Here the task is to find, among 11 crystals that contain germanium, a crystal whose band gap is 2.433 eV, with a tolerance of 0.100 eV. Each candidate is calculated separately with r2SCAN, running VASP 6.6.1. For the structures I relied on a prior relaxation with PBE, a separate method from the one behind these numbers.

The table below lists the mean atomic mass of each candidate, which is already known.

| candidate | mean atomic mass (u) |
|---|---|
| Zr2NbGeO8 (P-4m2) | 39.7 |
| ZrGeO4 (Cmmm) | 38.0 |
| SiGe5 (P3m1) | 65.2 |
| Ge2TeSe (R-3m) | 88.0 |
| GeBi2Te2Se2 (Pmm2) | 129.1 |
| Si4GeSnC4 (Cm) | 35.2 |
| Si6Ge (R3m) | 34.4 |
| Si2GeSnO8 (Pmmm) | 31.3 |
| Pd2SiGe (P2_1/m) | 78.4 |
| TiMoSi2Ge2 (F222) | 57.5 |
| MgGeO3 (C2/m) | 29.0 |

I rely on a pattern seen earlier for crystals that contain germanium: those with a higher mean atomic mass mostly show a smaller band gap.

To begin, I calculate Si4GeSnC4 and obtain a band gap of 0.000 eV. Since the value lies below the target, I choose a crystal with a lower mean atomic mass. This is MgGeO3 (29.0 u), which gives 2.925 eV. A linear estimate from the last two runs gives a mean atomic mass of about 30.0 u. The closest candidate still available is Si2GeSnO8, at 31.3 u, and it comes out at 2.495 eV. That meets the target 2.433 eV within the tolerance, so the search ends with this crystal.